# Search over share of As replaced by Sb for a set formation energy in Ga4As3P (P-43m)

Aim: find the share of As replaced by Sb at which Ga4As3P (P-43m) has a formation energy of -0.257 eV/atom, within 0.010 eV/atom. The runs use r2SCAN in VASP. We can run at 0, 33.3, 66.7 and 100 % and at no other settings.

We begin at 66.7 %, which gives -0.302 eV/atom. That is too low, and one run does not show which way to go, so a second run is made at 33.3 %. It gives -0.373 eV/atom. By a linear estimate the target sits at about 88 %, so the next run is at the nearest available setting, 100 %. Result: -0.251 eV/atom. Inside the tolerance, so no further runs are needed. Three runs in all.